**Screening crystals that contain silicon for a set effective hole mass**

The task is to find, among 11 crystals that contain silicon, a crystal with an effective hole mass of 0.55 mₑ give or take 0.06 mₑ. We work through the candidates one by one, using LDA in VASP. The atomic positions and cell shapes were relaxed in advance, using r2SCAN.

Earlier calculations give us a starting point: the band gap of each candidate, shown in the table below.

| candidate | band gap (eV) |
|---|---|
| Cd2SiSnP4 (I-4) | 0.991 |
| Hf2SiGeO8 (Imm2) | 2.386 |
| Si2C3 (I-4m2) | 1.138 |
| Sr3Si2Sb4 (C2/c) | 0.460 |
| HfTiSi2S8 (I-4m2) | 0.774 |
| Si3Sn3N8 (R3) | 1.452 |
| TiSiC2 (P3m1) | 1.000 |
| K3SiH7 (P4/mbm) | 2.675 |
| ZrSiC2 (R3m) | 0.944 |
| Sr3Si2P4 (C2/c) | 0.875 |
| Ca2SiGeO6 (Fm-3m) | 2.120 |

We can use what earlier results tell us about crystals that contain silicon. In these, the ones with a larger band gap mostly also have a larger effective hole mass, and this steers the search. The search opens with Cd2SiSnP4, whose calculated effective hole mass is 0.25 mₑ. That is too low, so next we take a crystal with a larger band gap: Si3Sn3N8, whose band gap is 1.452 eV. It gives 1.69 mₑ. Drawing a straight line through the last two results, we expect the target near a band gap of 1.087 eV. The closest remaining candidate is Si2C3, at 1.138 eV, which gives 0.57 mₑ. This is the crystal that meets the target, found after three runs.